The pressure is sought at which the density of Ge5Sn3 (Pm) reaches 5.493 g/cm³, within 0.010 g/cm³. This is answered by calculations with vdW-DF-cx in SIESTA. The runs are limited to 0, 0.5, 1 and 2 GPa.

The starting point is 0 GPa. There, 5.292 g/cm³ is found. The present value is too low. The side to search is set by a known relation: pressure raises the density. Accordingly 0.5 GPa is used. It yields 5.345 g/cm³.

The last two runs are joined by a straight line. It meets the target at about 1.90 GPa. At 2 GPa, the nearest setting, 5.488 g/cm³ is found. This is within the tolerance, and the search ends.